# Finding the biaxial strain in the (0001) plane that gives In2CS (P3m1) a chosen volume per atom

For In2CS (P3m1), the volume per atom should reach 21.58 Å³, within 0.06 Å³. The task is to find the biaxial strain in the (0001) plane at which this happens. Each run is a PBE+D3(BJ) calculation in CP2K. Runs are possible only at the following settings: -1, 0, +1 and +2 %.

At 0 %, the first run gives 21.08 Å³.

So far the result is too low. Since stretching a crystal usually gives it more volume, the next setting should be +2 %. The run with +2 % gives 21.73 Å³.

The runs at 0 % and +2 % enclose the target. The setting +1 % lies between them. There the result is 21.41 Å³.

The settings +1 % and +2 % are neighbours. The target of 21.58 Å³ lies between their results. Neither result is within the tolerance. The closest one is +2 %, with 21.73 Å³. A straight line between the two results reaches the target at about +1.5 %.